Searching crystals that contain oxygen for a given elastic constant C11

To find a crystal with an elastic constant C11 of 138.16 GPa, within 5.00 GPa, candidates from a set of 11 crystals that contain oxygen are calculated one by one. The calculations use MACE-MPA-0 in MACE. Earlier calculations give the formation energy for every candidate, as shown in the following table.

| candidate | formation energy (eV/atom) |
|---|---|
| MgZn4O5 (I-4) | -1.808 |
| SiSn3O8 (R-3) | -1.884 |
| SnCO4 (P4/nbm) | -1.112 |
| Sn2SO3 (R-3m) | -1.280 |
| ZnCdO2 (P3m1) | -1.314 |
| RbBiO2 (R-3m) | -1.409 |
| LaYCu2Te2O2 (P4mm) | -1.917 |
| SrAl2SnO6 (P4/mmm) | -2.432 |
| Ti2AgSbO6 (R3) | -2.267 |
| NaLiTa2O6 (R3) | -2.827 |
| InCuO2 (P6_3/mmc) | -1.276 |

Among crystals that contain oxygen, earlier results suggest that the elastic constant C11 mostly falls as the formation energy rises. The search uses this to choose the next candidate. For the first candidate, SrAl2SnO6, the calculation gives 218.38 GPa. The last result is too high, so a crystal with a higher formation energy is next: LaYCu2Te2O2, whose formation energy is -1.917 eV/atom. It gives 139.35 GPa. The search stops here, since this crystal is the one that was looked for.